Which of 14 crystals of space group P6_3/mmc that contain carbon has a density of 2.5 g/cm³, to within 0.2 g/cm³? To answer this, the density is calculated with PBE in VASP 6.6.1 for one candidate at a time.

For each candidate, the mean atomic mass is already available and is listed below.

| candidate | mean atomic mass (u) |
|---|---|
| Si4C | 24.9 |
| SnC2 | 47.6 |
| CsC | 72.5 |
| ZnC3 | 25.4 |
| RuSnC2 | 61.0 |
| B2C | 11.2 |
| HfC3 | 53.6 |
| Ca2C | 30.7 |
| Na3GaC | 30.1 |
| BaC3 | 43.3 |
| Nb3C | 72.7 |
| Ti3AlC2 | 32.4 |
| MgC | 18.2 |
| Sb2As2C | 81.1 |

For crystals of space group P6_3/mmc that contain carbon, earlier results suggest that a higher mean atomic mass usually accompanies a higher density, and the candidates are chosen with this in mind.

ZnC3 is calculated first and gives 3.4 g/cm³. To lower the result, the search moves to a lower mean atomic mass, selecting MgC (18.2 u). The value obtained is 2.4 g/cm³. Accordingly, this is the crystal that was looked for, and no further candidates need be examined.